Using VASP and PBE, we sought the biaxial strain in the (001) plane at which the density of LiGdSO (P4/nmm) comes to 5.50 g/cm³, with a tolerance of 0.01 g/cm³. The calculations are limited to -1, -0.5, 0, +0.5 and +1 %.

First result: 5.43 g/cm³, at 0 %.

So far the result is too low, and stretching a crystal usually lowers its density. The search therefore moves to −0.5 %, with 5.47 g/cm³.

A straight line through the last two runs reaches the target near −0.88 %. The nearest available setting, −1 %, gives 5.50 g/cm³.

This lies close enough to the target of 5.50 g/cm³, and the search is complete after three runs.